For ZnS (zinc blende), the share of Zn replaced by Mg giving a mean nearest-neighbour distance of 2.32 Å within 0.01 Å is located with PBEsol calculations in GPAW 26.7.0. Calculations are available only at 0, 25, 50, 75 and 100 %.

A first run at 50 % gives 2.36 Å. This exceeds the target, and a single point does not show which way to move. A run at 0 % gives 2.32 Å. The target of 2.32 Å is thus met within tolerance, after two runs.